This section asks what pressure brings the Fermi velocity of YSe (rock salt) to 8.646 ×10⁵ m/s. A tolerance of 0.020 ×10⁵ m/s applies, and the calculations use PBEsol in GPAW 26.7.0. Runs can be carried out at 0, 1, 2, 3 and 4 GPa, and at no other setting.

A first run at 0 GPa gives 8.541 ×10⁵ m/s. The first run used an extreme setting, and its value was too low. Only settings on one side therefore remain. The next run uses 1 GPa. It gives 8.644 ×10⁵ m/s. With this value the target is reached within the tolerance. The search is complete.